At which biaxial strain in the (0001) plane does the mean nearest-neighbour distance of CdHgS2 (P3m1) reach 2.5216 Å, within 0.0009 Å? I answered this with LDA calculations in SIESTA 5.4.2. I have -0.75, 0, +0.75 and +1.5 % to choose from when setting up runs, and nothing in between.

The first run, at +1.5 %, gives 2.5277 Å.
The result so far is too high. Since stretching a crystal usually moves its atoms apart, I moved to 0 %, which gives 2.5159 Å.
Drawing a straight line through the last two results puts the target near +0.72 %. So next is +0.75 %, giving 2.5220 Å.
This run meets the target. The answer is +0.75 %, giving 2.5220 Å.